**Finding the share of P replaced by Sb that gives InP (wurtzite) a desired gap between filled and empty levels**

We want to find the share of P replaced by Sb at which InP (wurtzite) has a gap between filled and empty levels of 1.010 eV, to within 0.060 eV, using DD-PBE0 calculations in VASP 6.6.1. The geometries used here come from an earlier relaxation with r2SCAN. Calculations are available only at the following settings: 0, 5.56, 12.5 and 25 %.

The search opens with a run at 0 %, which gives 1.228 eV. Starting at the limit of the range, the first run gave too high a value. The remaining settings all lie on one side of it. Of these, 5.56 % comes next. Its run gives 1.051 eV. With that, the target is met within the tolerance, and the search ends.